Among 12 crystals of space group R3m, one with a minimum direct gap of 2.59 eV, within 0.10 eV, was sought. Candidates were calculated one after another with GLLB-SC in GPAW 26.7.0. The calculations used structures relaxed beforehand with r2SCAN.

For all candidates, the mean atomic mass was known beforehand:

| candidate | mean atomic mass (u) |
|---|---|
| SrSbH | 70.1 |
| SrPH | 39.9 |
| GeTe | 100.1 |
| Tl3Se3N | 123.4 |
| Zn2SeS | 60.4 |
| GaAlAs2 | 61.6 |
| SrAsH | 54.5 |
| WSiSn2O8 | 48.1 |
| CdZnS2 | 60.5 |
| ScAlN2 | 25.0 |
| ZnHgSeS | 94.3 |
| MgPbTeSe | 109.5 |

Earlier data on crystals of space group R3m linked a higher mean atomic mass with a smaller minimum direct gap in most cases. This relation, limited to crystals of space group R3m, directed the search.

Candidate 1, WSiSn2O8, gave a minimum direct gap of 3.75 eV.

Since the value exceeded the target, GaAlAs2 was chosen for its higher mean atomic mass of 61.6 u. Its result was 1.55 eV.

The last two results, joined by a straight line, pointed to a mean atomic mass of about 55.2 u. Among the remaining crystals, SrAsH was closest at 54.5 u, giving 2.77 eV.

A straight line through the two latest results set the target near a mean atomic mass of 55.5 u, so Zn2SeS, at 60.4 u, was calculated next. It gave 2.62 eV.

This was the crystal sought, and the search for 2.59 eV ended after four runs.